At which pressure does the lattice parameter a of IrO2 (rutile) reach 4.518 Å, within 0.002 Å? Calculations with RPBE in SIESTA 5.4.2 are used to answer this. Calculations are available at 0, 1.5, 3 and 4.5 GPa and at no other settings.

At 1.5 GPa, the starting point, the result is 4.540 Å. With the current result too high, the next step follows from the fact that pressure usually shortens the lattice parameters. That step is 3 GPa, and its value is 4.530 Å. A straight line through the last two runs reaches the target at about 4.8 GPa. The nearest available setting is 4.5 GPa, which gives 4.519 Å. Since this falls within the tolerance, the search is complete.